The question in this part is which of 12 crystals that contain oxygen has a volume per atom of 13.2 Å³, within 0.1 Å³, where the volume per atom is calculated for one candidate at a time with PBEsol in VASP. Each candidate is listed below together with its mean atomic mass, which was known in advance.

```
candidate     structure  mean atomic mass (u)
CaNb2PbO6          Amm2                    53
NbVGa2Pb4O12     I4/mmm                    65
ScAgPt3O8           R3m                    67
NaSn2BiO6          Cmm2                    57
ZrVO4                Pc                    34
Ba3SrTa2O9     P6_3/mmc                    67
Nb2SnPb3O9           Cm                    71
ZrWBi2O8             C2                    68
CaCr2O4          spinel                    30
InAuO2         P6_3/mmc                    86
Zr2N2O             C2/m                    45
Li2Ta3MnO8          R3m                    53
```

Previous results for crystals that contain oxygen reveal a tendency for a higher mean atomic mass to accompany a larger volume per atom, and the candidates were chosen with this in mind.

The first candidate is NbVGa2Pb4O12, whose volume per atom comes out as 12.1 Å³. Since the result is too low, I chose a crystal with a higher mean atomic mass next, namely Nb2SnPb3O9 (71 u), and it gives 14.7 Å³. According to a straight line through the last two results, a mean atomic mass of about 68 u should meet the target. The closest of the remaining crystals is ZrWBi2O8, with 68 u, which gives 13.2 Å³. That is within the tolerance, which identifies this crystal as the one being searched for.